This section traces a search for the share of W replaced by Mo at which the effective hole mass of W2TeSe3 (single layer) equals 0.68 mₑ, within 0.01 mₑ, based on PBEsol calculations performed in VASP. Calculations are available only at the following settings: 0, 25, 50, 75 and 100 %.

Starting at 50 %, the result is 0.58 mₑ. The value lies below the target. Since one run alone cannot show the direction, we try 100 % next and obtain 0.70 mₑ. Since the results at 50 % and 100 % bracket the target, we try 75 %, which lies between them, and obtain 0.64 mₑ. The search ends without a suitable setting. The target, 0.68 mₑ, falls between the results for 75 % and 100 %, two adjacent settings, and neither lies within the tolerance. The nearer result is that of 100 %, at 0.70 mₑ. Interpolating linearly between them suggests the target would be reached near 92 %.

The table below lists every run described above, in the order in which it was carried out.

| share replaced (%) | hole mass (mₑ) |
|---|---|
| 50 | 0.58 |
| 100 | 0.70 |
| 75 | 0.64 |